This section searches 13 crystals that contain nickel for a density of states near the Fermi level of 0.120 states/eV per atom, with a tolerance of 0.020 states/eV per atom. The calculations use TM in VASP 6.6.1 and proceed candidate by candidate. Before these calculations, the structures were relaxed with r2SCAN.

We know the mean atomic mass of all candidates beforehand. It is given in the table.

| candidate | structure | mean atomic mass (u) |
|---|---|---|
| InNiCu2 | P4/mmm | 75.2 |
| Al2Ni2Cu3Ag3 | Pm | 68.6 |
| ScNiO3 | R-3c | 30.3 |
| NiBiO3 | R-3c | 63.1 |
| NiCu2Pt | P4/mmm | 95.2 |
| ZnNiCu2 | P4/mmm | 62.8 |
| LaNiO3 | R-3c | 49.1 |
| NiCu4Sn | C2 | 71.9 |
| Al2Ni2Cu3Pt3 | Pm | 94.7 |
| Ta2Ni3 | P4/nmm | 107.6 |
| AlNiCu2 | P4/mmm | 53.2 |
| Ti3Al2Ni2Cu3 | Amm2 | 50.6 |
| NbNi3 | I4/mmm | 67.2 |

Earlier results for crystals that contain nickel show that those with a higher mean atomic mass mostly have a higher density of states near the Fermi level. This trend guides the choice of the next candidate.

Starting with Al2Ni2Cu3Ag3, we obtain 0.534 states/eV per atom.

The result exceeds the target. We therefore turn to ScNiO3, whose mean atomic mass of 30.3 u is lower. Its value is 0.124 states/eV per atom.

The result falls within the tolerance around the target. This crystal is therefore the one looked for, found after two runs.